# Selection among crystals of three elements by mean nearest-neighbour distance

The search covers 10 crystals of three elements. Its aim is a mean nearest-neighbour distance of 2.49 Å, within 0.04 Å. Each step is one calculation with r2SCAN in VASP.

The candidates and their known mean atomic masses are listed below.

```
candidate	structure	mean atomic mass (u)
Zn3Se2S	Immm	64.4
CuAg11Sn4	Fmm2	107.8
Al6Sb5As	Cm	70.5
Al2SiO5	Cmcm	20.3
YIn4N5	I4/m	61.8
NdZn2Si2	I4/mmm	66.2
ZrHfH4	R-3m	45.6
Si3C3N8	Pm	16.6
Cd3PdN	Pm-3m	91.5
In3Sb2As	I-4m2	110.5
```

This search draws on earlier results for crystals of three elements. In those, the mean nearest-neighbour distance was mostly larger when the mean atomic mass was higher. The next candidate is chosen accordingly. For CuAg11Sn4, the first candidate, the mean nearest-neighbour distance is 2.91 Å. The value is too high. The search moves to a lower mean atomic mass. For Al6Sb5As, with 70.5 u, the result is 2.61 Å. If the last two results are joined by a straight line, the target corresponds to a mean atomic mass of roughly 55.6 u. Among those not yet calculated, YIn4N5 (61.8 u) is nearest, and the result is 2.29 Å. The linear estimate from the last two results is a mean atomic mass of roughly 67.2 u. NdZn2Si2, with 66.2 u, is the closest of those left, and its result is 2.59 Å. The target is lower. Hence Zn3Se2S is tried, whose mean atomic mass is lower at 64.4 u. Its value is 2.57 Å. No match was found. For the wanted crystal, the mean atomic mass should lie between 61.8 u and 64.4 u. This follows from the results so far and from the rule that guided the search. No candidate left untried falls between these values. The result nearest to this range was that of Zn3Se2S, at 2.57 Å.